# A worked example: biaxial strain in the (0001) plane and the density of HfVCN (R3m)

The task is to find the biaxial strain in the (0001) plane at which HfVCN (R3m) has a density of 10.614 g/cm³. A result within 0.010 g/cm³ counts. We use PBEsol in VASP. Keep in mind that we cannot pick any setting we like. Runs exist for -1.5, -1, -0.5 and 0 % and nothing else.

First try: 0 %. This gives 10.399 g/cm³. So far the value is too low. Since stretching a crystal usually lowers its density, the search moves to -1 %. That run gives 10.540 g/cm³. From a straight line through the last two results, we expect the target near -1.52 %. The nearest setting on offer is -1.5 %. There we get 10.612 g/cm³. The result lies within the tolerance. The search is over after three runs.